The objective is to find, among 12 crystals of space group P6_3/mmc, a crystal whose minimum direct gap is 0.37 eV within 0.08 eV. Each candidate is calculated separately with PBE in FLEUR MaX-R8.1.

The mean atomic masses of the candidates are known beforehand and are tabulated below.

```
candidate  mean atomic mass (u)
Zr2SN2                     48.5
Na2Te                      57.9
InAgO2                     63.7
InCuO2                     52.6
AlCuO2                     30.6
CuScO2                     35.1
CdSe                       95.7
Si                         28.1
MgO                        20.2
LiAgF2                     38.2
PbS                       119.6
SrTiO3                     36.7
```

The selection relies on a trend seen in earlier results for crystals of space group P6_3/mmc: those with a higher mean atomic mass mostly have a smaller minimum direct gap.

The first candidate is LiAgF2, whose minimum direct gap comes out as 2.02 eV. To lower the result, the next crystal has a higher mean atomic mass: CdSe, at 95.7 u. Its calculation gives 0.41 eV. The search is therefore complete, with this crystal as the result after two runs.